A search for a target density of InAgO2 (R-3m) by adjusting the share of In replaced by Bi

The aim is to find the share of In replaced by Bi at which the density of InAgO2 (R-3m) reaches 6.9 g/cm³, within 0.1 g/cm³. Calculations with SevenNet-0 in SevenNet are used to answer this. The choice is limited to 0, 33.3, 66.7 and 100 %, because runs were possible only at these settings.

At 100 %, the first calculation gives 7.6 g/cm³.

With the first run at the limit of the range and its value too high, only the settings on the far side were left to try. 66.7 % came next and gave 7.5 g/cm³.

The value approached the target but did not reach it, so 0 % is tried next and gives 6.9 g/cm³.

The run at 0 % gives 6.9 g/cm³, which meets the target of 6.9 g/cm³. In total, three runs were needed.